To identify the biaxial strain in the (001) plane giving a density of 12.09 g/cm³ (tolerance 0.02 g/cm³) for CuAuPd4Sn2 (Pmmm), we performed r2SCAN calculations in the unnamed code at several settings. Runs are available at -4.5, -3, -1.5 and 0 % and at no other settings.

A calculation at 0 % gives a value of 11.85 g/cm³. Because stretching a crystal usually lowers its density, a result that is too low points towards −3 %. The calculation at that setting gives 12.09 g/cm³. With the target of 12.09 g/cm³ now matched within the tolerance, the search ends after two runs.